A series of PBEsol calculations with ABINIT 10.8.3 was used to identify the biaxial strain in the (001) plane at which the Fermi velocity of TiNbMo2 (Imm2) comes to 4.211 ×10⁵ m/s, within 0.020 ×10⁵ m/s. Calculations are available only at the following settings: 0, +0.8, +1.6 and +2.4 %.

An initial calculation at 0 % yields 4.382 ×10⁵ m/s.

Since the initial calculation was performed at the extreme setting and already exceeded the target, the search could continue in one direction only. The setting +0.8 % was examined next and yielded 4.203 ×10⁵ m/s.

The result is within the tolerance, so no further runs were required.